# Selecting one of the crystals that contain niobium by its mean nearest-neighbour distance

A mean nearest-neighbour distance of 2.80 Å, within 0.02 Å, is sought among 15 crystals that contain niobium. Candidates are calculated one after another with rev-vdW-DF2 in VASP. The table lists the candidates with their known mean atomic mass.

| candidate | structure | mean atomic mass (u) |
|---|---|---|
| NbW | CsCl type | 138.4 |
| HfTaNbSe6 | P3m1 | 102.9 |
| NbTe2 | P6_3/mmc | 116.0 |
| TiNbSeS3 | P3m1 | 52.7 |
| Nb3VC4 | Pm-3m | 47.2 |
| Nb3Pt3Si2GeSn | Pm | 111.1 |
| TaNbTe2Se2 | P-6m2 | 114.5 |
| Ta2NbReSe8 | P3m1 | 106.1 |
| NbVWS8 | Cm | 53.1 |
| TaNbS4 | Pc | 67.0 |
| TaNbW2Se8 | Pmm2 | 106.1 |
| NbRhTe2Se2 | Pm | 101.5 |
| NbW3Se3S5 | Pm | 86.8 |
| NbFeSe2S2 | P2/m | 61.8 |
| Ta2NbReS8 | P3m1 | 74.8 |

Among crystals that contain niobium, a higher mean atomic mass mostly goes with a larger mean nearest-neighbour distance, according to earlier results. The search made use of this.

HfTaNbSe6 is calculated first. Its mean nearest-neighbour distance comes out as 2.63 Å. The value is too low. The search moves to a higher mean atomic mass. NbW, with 138.4 u, gives 2.79 Å. The crystal meets the condition. The search took two runs.